For TaGaSe4 (P2/m), the volume per atom is to be brought to 24.078 Å³, within 0.020 Å³, by varying the strain along [001] under uniaxial stress. Calculations with rev-vdW-DF2 in CP2K 2026.2 supply the values. Runs can be performed at -1.5, 0, +1.5 and +3 % and at no other settings.

A first calculation at 0 % yields 23.774 Å³. The current result is too low, and stretching a crystal usually gives it more volume. This points to +3 % as the next setting. The run there gives 24.090 Å³. This is within the tolerance, and the search ends. Exactly 24.078 Å³ would correspond, by interpolation, to about +2.89 %.